# Memo: which of the crystals of space group Pm-3m meets the wanted density of states near the Fermi level

This memo covers a search through 11 crystals of space group Pm-3m for a density of states near the Fermi level of 0.54 states/eV per atom, with a tolerance of 0.02 states/eV per atom. I run vdW-DF-C09 calculations in SIESTA on one candidate at a time.

For each candidate I already have the mean atomic mass:

```
candidate,mean atomic mass (u)
Cd3SbAs,106.8
Sc3ZnO,43.2
Ca3SnN,50.6
Fe4N,47.5
ZrTi3N4,36.4
Ti3CrN4,31.5
Ga4N,58.6
S,32.1
Ca3GeN,41.4
Mn4N,46.8
HfTi3N4,47.3
```

Earlier results for crystals of space group Pm-3m show that those with a higher mean atomic mass mostly have a higher density of states near the Fermi level. I used this to guide the choice.

1. First run: ZrTi3N4, giving 0.41 states/eV per atom.
2. Since the result is below the target, I picked a crystal with a higher mean atomic mass: Mn4N, at 46.8 u. It gives 0.98 states/eV per atom.
3. From the last two runs, a straight line reaches the target at a mean atomic mass of about 38.8 u. I took Ca3GeN (41.4 u), the nearest one left, and got 0.74 states/eV per atom.

Search status: ended without a candidate. The guiding rule, applied to the results so far, places the wanted mean atomic mass between 36.4 u and 41.4 u. None of the candidates I have not yet tried lies in that window. For reference, the closest value I obtained was 0.41 states/eV per atom, for ZrTi3N4.